Here we search 9 crystals of space group P6/mmm for one with a Grüneisen parameter of 1.771, accepting a deviation of 0.020. The calculations, made one candidate at a time, use PBEsol in VASP. For each candidate, the shear modulus is known from earlier calculations and is shown below.

```
candidate,shear modulus (GPa)
LaGa2,56.6
TiB2,269.6
HfB2,257.5
ScB2,202.3
BaPd5,49.4
YB2,161.0
ZrB2,242.8
YZr3B8,224.8
Mg3ScB8,144.7
```

It helps to know a trend seen in earlier results for crystals of space group P6/mmm: a higher shear modulus usually comes with a smaller Grüneisen parameter. We rely on this trend when picking candidates.

We begin with YZr3B8. Its Grüneisen parameter comes out as 1.327.

Because this is too low, the next run is for LaGa2, a crystal with a lower shear modulus (56.6 GPa). It yields 1.466.

Since the value is too low, the next candidate should have a lower shear modulus. We take BaPd5 (49.4 GPa) and find 1.829.

In summary, the search closes without a result. The results so far and the guiding rule point to a shear modulus between 49.4 GPa and 56.6 GPa, but no untried candidate lies in that range. Across three runs, the closest value was 1.829, obtained for BaPd5.